To find where the density of Ge7Sn (P3m1) equals 5.33 g/cm³ within 0.01 g/cm³, we vary the biaxial strain in the (0001) plane and calculate each setting with r2SCAN+rVV10 in the unnamed code. We compute this quantity only at 0, +1, +2 and +3 %.

The first run, at 0 %, gives 5.41 g/cm³.

The value so far is too high. Since stretching a crystal usually lowers its density, the next run uses +1 %, which gives 5.32 g/cm³.

This meets the target: +1 % gives 5.32 g/cm³.

Between the runs, an interpolation gives exactly 5.33 g/cm³ at roughly +0.89 %.